This search looks for the strain along [0001] under uniaxial stress that gives B5As2P3 (R3m) a mean nearest-neighbour distance of 1.947 Å, within 0.003 Å. All runs use PBEsol in Quantum ESPRESSO 7.5. Only a fixed set of settings is available for runs, namely -3, -1.5, 0, +1.5 and +3 %.

The first result, at +3 %, is 1.999 Å. Given that stretching a crystal usually moves its atoms apart, and with the last value too high, the search moves on to 0 %. That run gives 1.973 Å. Drawing a straight line through the last two results puts the target near −3.0 %. We run the closest setting, −3 %, and get 1.947 Å. That lands within the tolerance, so we are done after three runs.